**Control of electron affinity in ZnO (zinc blende) by thickness of a film with (110) faces**

The aim is to find the thickness of a film with (110) faces at which ZnO (zinc blende) has an electron affinity of 3.86 eV, within 0.03 eV. The electron affinity is calculated with PBEsol+D3 in SIESTA 5.4.2. Calculations are available only at 4.8, 6.4, 8.1 and 9.7 Å.

At 6.4 Å, the first run yields 4.30 eV. Being above the target, this result alone does not show which way to move. A run at 9.7 Å gives 4.52 eV.

The value moved away from the target. A run on the other side, at 4.8 Å, gives 3.87 eV. With this result inside the tolerance, the search is complete after three runs.